We look among 14 films with (100) faces for an ionisation energy of 5.431 eV within 0.100 eV, calculating one candidate after another with PBE in SIESTA. The crystal structures were relaxed beforehand with PBEsol.

Earlier calculations give the band gap of each candidate:

```json
[
  {"candidate": "Si3GeSn2(100)", "crystal structure": "Imm2", "film": "8.2 Å, H-capped", "band gap (eV)": 0.94},
  {"candidate": "MgTaNbO6(100)", "crystal structure": "P-42_1m", "film": "9.5 Å", "band gap (eV)": 2.78},
  {"candidate": "Sc5InN6(100)", "crystal structure": "C2/m", "film": "9.5 Å", "band gap (eV)": 0.56},
  {"candidate": "Ag2GeO3(100)", "crystal structure": "Pmmn", "film": "6.1 Å", "band gap (eV)": 0.22},
  {"candidate": "Sr2HfTiO6(100)", "crystal structure": "I4/m", "film": "8.4 Å", "band gap (eV)": 3.00},
  {"candidate": "GaIn2P3(100)", "crystal structure": "I-4m2", "film": "8.1 Å", "band gap (eV)": 1.21},
  {"candidate": "LiBeAs(100)", "crystal structure": "P4/nmm", "film": "14.9 Å", "band gap (eV)": 1.27},
  {"candidate": "BaSrHf2O6(100)", "crystal structure": "I-42m", "film": "8.7 Å", "band gap (eV)": 3.67},
  {"candidate": "Ga2PN(100)", "crystal structure": "Pmn2_1", "film": "5.2 Å", "band gap (eV)": 1.57},
  {"candidate": "Ga3SbAs2(100)", "crystal structure": "Imm2", "film": "6.2 Å", "band gap (eV)": 0.15},
  {"candidate": "Mg2SiSnN4(100)", "crystal structure": "I-4", "film": "11.8 Å", "band gap (eV)": 0.22},
  {"candidate": "SnPb4Se5(100)", "crystal structure": "I4/mmm", "film": "8.6 Å", "band gap (eV)": 0.82},
  {"candidate": "HfSnO4(100)", "crystal structure": "Cmmm", "film": "6.8 Å", "band gap (eV)": 1.79},
  {"candidate": "Zn5Te2S3(100)", "crystal structure": "C2", "film": "13.4 Å", "band gap (eV)": 1.31}
]
```

Guide: for films with (100) faces, earlier results show a higher ionisation energy mostly where the band gap is larger.

For Mg2SiSnN4(100), tried first, the ionisation energy comes out at 4.981 eV. Too low, hence Sc5InN6(100), with band gap 0.56 eV, which is larger. It gives 3.118 eV. The rule of thumb fails for Sc5InN6(100): its result is further from the target. Band gap does not settle it, so the search continues. Since the value is too low, we choose MgTaNbO6(100), with a larger band gap of 2.78 eV, and obtain 7.711 eV. A linear estimate places the target near a band gap of 1.68 eV. Of the remaining candidates, Ga2PN(100) (1.57 eV) is closest and yields 5.442 eV. This is the crystal sought. The search took four runs.